Selecting from crystals that contain hafnium by their formation energies

Among 14 crystals that contain hafnium, the task is to identify a crystal whose formation energy equals −0.652 eV/atom within 0.070 eV/atom. Each candidate in turn is calculated with PET-MAD-S 1.6 in UPET. The volume per atom of each candidate, known from earlier calculations, is listed in the table below.

\begin{tabular}{lrr}
\hline
candidate & structure & volume per atom (Å³) \\
\hline
ZrHfN2 & P6\_3/mmc & 11.93 \\
ZrHfTi2Si4 & Pmmm & 16.11 \\
HfZn3AlGa2 & P1 & 17.82 \\
YHfC2 & R-3m & 14.28 \\
Hf3TaC4 & P-43m & 15.36 \\
ZrHf2TiCu4Si8 & I4mm & 14.80 \\
HfSi2 & P6/mmm & 16.02 \\
ZrHfTi2N2 & Pm & 13.95 \\
HfTi2VSi4Ge4 & C222 & 14.97 \\
CaHfSb2S2 & P4mm & 23.04 \\
HfTaW2Mo2 & Imm2 & 17.42 \\
ZrHfN2 & P-3m1 & 11.78 \\
Hf2TiC3 & P-3m1 & 11.75 \\
HfTi4CN4 & Imm2 & 10.17 \\
\hline
\end{tabular}

Earlier results for crystals that contain hafnium indicate that a larger volume per atom mostly goes together with a higher formation energy. The choice of candidates was based on this. The first calculation is made for HfSi2 and gives −0.186 eV/atom. The value exceeds the target, and the search therefore moves to a smaller volume per atom. For ZrHfTi2N2, with a volume per atom of 13.95 Å³, the result is −1.400 eV/atom. The last two results define a straight line that reaches the target at a volume per atom of about 15.23 Å³. Of the candidates not yet calculated, Hf3TaC4 (15.36 Å³) is closest, and its result is −0.487 eV/atom. By a linear estimate from the last two runs, the target lies at a volume per atom of about 15.11 Å³. The calculation for the nearest remaining candidate, HfTi2VSi4Ge4 with 14.97 Å³, gives −0.383 eV/atom. For HfTi2VSi4Ge4, the value moved away from the target rather than towards it. The volume per atom therefore does not determine the outcome on its own, and the search goes on. With the result too high, YHfC2 is chosen next for its smaller volume per atom of 14.28 Å³. It gives −0.614 eV/atom. This crystal therefore meets the target of −0.652 eV/atom, and no further candidates need to be examined.